The aim is to find which of 10 crystals of space group Pmm2 has a Young's modulus of 140.1 GPa, to within 3.0 GPa. The Young's modulus is calculated for one candidate at a time with PET-OMat-S+D3(BJ) in UPET. The mean nearest-neighbour distance of each candidate, known from earlier calculations, is listed below.

```
candidate,mean nearest-neighbour distance (Å)
Cd4Te2SeS,2.6535
Zn2CdHgTe2Se2,2.5776
Mg8Te7Se,2.7240
Al5Sb3Te3,2.6249
Al3AsP2,2.3767
Zr2BrN2Cl,2.3185
Cd4Te3S,2.6862
GaB3PN3,1.5537
Cd4PTe2Br,2.6255
In3AsP2,2.5688
```

In earlier results for crystals of space group Pmm2, those with a larger mean nearest-neighbour distance have mostly had a lower Young's modulus. This trend, which holds for crystals of space group Pmm2, is used to guide the choice.

1. Starting with Al3AsP2, the result is 111.7 GPa.
2. The result falls short of the target, so a crystal with a smaller mean nearest-neighbour distance is needed. Zr2BrN2Cl, with 2.3185 Å, gives 73.2 GPa.
3. Against expectation, the value for Zr2BrN2Cl is further from the target, so the mean nearest-neighbour distance is only part of the picture. As the result is too low, the search moves to a smaller mean nearest-neighbour distance, choosing GaB3PN3 (1.5537 Å). This gives 139.2 GPa.

With this result the crystal sought has been found, and the search ends.